The aim is to find the biaxial strain in the (111) plane at which Al4AsP3 (P-43m) attains a volume per atom of 21.067 Å³ (tolerance 0.030 Å³). Calculations with MACE-MPA-0 in MACE are used to answer this. The runs were restricted to -0.75, 0, +0.75 and +1.5 %, and no other settings can be evaluated.

The first run, at 0 %, gives 21.285 Å³.

At this stage the result is too high. It is known that stretching a crystal usually gives it more volume. The search therefore moves to -0.75 %, where the value is 21.067 Å³. The value is sufficiently close to the target of 21.067 Å³, and the search is complete after two runs.